We ask at which biaxial strain in the (0001) plane the density of Na2LiF3 (P-3m1) reaches 2.75 g/cm³, within 0.01 g/cm³, and answer this with PBE calculations in VASP. Runs are available at -2, -1, 0, +1 and +2 % and at no other settings.

The first run, at 0 %, gives 2.67 g/cm³. The value so far is too low. Since stretching a crystal usually lowers its density, the next run moved to −1 %, which gave 2.71 g/cm³.

A straight line through the last two runs reaches the target at about −2.0 %. The nearest available setting is −2 %, which gives 2.75 g/cm³. This is close enough to 2.75 g/cm³ to satisfy the tolerance, and the search stops at this point.